Here the target is an ionisation energy of 6.47 eV, within 0.08 eV. There are 11 films that contain sulfur to choose from. We work through them one at a time with r2SCAN+D3(BJ) in VASP. The calculations used structures already relaxed with a different method, PBE. We start from known values. Earlier calculations give the band gap listed here for each candidate.

```
candidate       crystal structure                   film  band gap (eV)
Al2CS(11-20)                  R3m                 10.4 Å           1.23
ZnCd2S3(100)                I-4m2                  8.1 Å           2.18
AlCuS2(110)                 I-42d                  3.8 Å           2.98
CuSbS2(100)                  Pnma                  9.2 Å           0.44
CdS(11-20)              NiAs type                  7.6 Å           1.99
Mg2SeS(11-20)                P3m1                  8.3 Å           3.68
In2SeS2(100)                   C2                  9.9 Å           1.26
GaInS3(010)                    Cm                  7.6 Å           2.05
CdSO4(100)                 Pmn2_1                 13.2 Å           3.39
Ba2S3(110)                 I4_1md                  8.6 Å           2.49
CdHgSeS(11-20)                  –  9 Å, S at the surface           1.42
```

We use a rule from earlier results for films that contain sulfur. A larger band gap usually comes with a higher ionisation energy. This guides the choice. Our first choice is CdSO4(100). The calculation gives 8.01 eV. A smaller band gap should bring the value down. So we try CdS(11-20), at 1.99 eV. The result is 6.51 eV. This crystal meets the target of 6.47 eV. The search is complete.